The aim is to determine the biaxial strain in the (001) plane for which HfTiSi2Ge2 (F222) attains a density of 7.9 g/cm³, within a tolerance of 0.1 g/cm³. The calculations are carried out in UPET with PET-OMAD-S. Calculations are available only at the following settings: -2.4, -1.2, 0, +1.2 and +2.4 %.

The initial setting is 0 %, and the corresponding result is 7.6 g/cm³. So far the result is too low. It is known that stretching a crystal usually lowers its density. The search therefore moves to -2.4 %, which yields 7.9 g/cm³. This lies within the tolerance around the target of 7.9 g/cm³, and the search ends after two runs.